On the strain along [0001] under uniaxial stress at which Mg3AlGaO6 (R3m) attains a prescribed volume per atom

The question is at which strain along [0001] under uniaxial stress the volume per atom of Mg3AlGaO6 (R3m) reaches 10.845 Å³, to within 0.004 Å³. Calculations with the unnamed code at the r2SCAN level are used to answer it. Calculations are, however, available only at 0, +0.5, +1 and +1.5 %, so the answer must be drawn from these settings alone.

At 0 %, the calculation yields 10.789 Å³.

+1 % is the setting taken next. The reasoning is straightforward: the value is at present too low, and stretching a crystal usually gives it more volume. At +1 % the calculation gives 10.846 Å³.

The target of 10.845 Å³ is thereby met to within the tolerance, and the search stops here.

The runs, interpolated, suggest that 10.845 Å³ itself corresponds to approximately +0.982 %.